A screen of crystals of space group P4mm for a chosen maximum zone-centre phonon frequency without LO shift

The aim is to find, among 12 crystals of space group P4mm, a crystal with a maximum zone-centre phonon frequency without LO shift of 292.3 cm⁻¹, accepted within 20.0 cm⁻¹. Each candidate is calculated separately with MACE-MPA-0, using MACE 0.3.16. The table below lists the mean nearest-neighbour distance of each candidate, taken from earlier calculations.

| candidate | mean nearest-neighbour distance (Å) |
|---|---|
| CaNbNO2 | 2.032 |
| Fe3CoNiPt | 2.531 |
| FeCoNi2 | 2.478 |
| Al5Co2PtRu2 | 2.540 |
| BaNb2PbO6 | 2.226 |
| Ti2Pt3Ir3B2 | 2.199 |
| AlNi2Sb | 2.456 |
| NiCuPtMo9 | 2.722 |
| Ti3Ta2CuRh4 | 2.709 |
| MnFe7Ni5Ir | 2.521 |
| MnCdCoSi | 2.496 |
| TiAlRhIr | 2.621 |

Among crystals of space group P4mm, a larger mean nearest-neighbour distance has mostly gone with a lower maximum zone-centre phonon frequency without LO shift in earlier results. This trend guides the choice of candidates.

For the first candidate, MnFe7Ni5Ir, the calculation gives 248.2 cm⁻¹.

Because the value is too low, the search turns to FeCoNi2, which has a smaller mean nearest-neighbour distance (2.478 Å). The calculation gives 247.8 cm⁻¹.

Contrary to the rule of thumb, FeCoNi2 lies further from the target than the previous candidate. This shows that the mean nearest-neighbour distance is not the only factor, and the search goes on. To bring the value up, the next candidate should have a smaller mean nearest-neighbour distance. The choice is AlNi2Sb, at 2.456 Å, which gives 281.5 cm⁻¹.

That meets the target of 292.3 cm⁻¹ within the tolerance, and the search stops after three runs.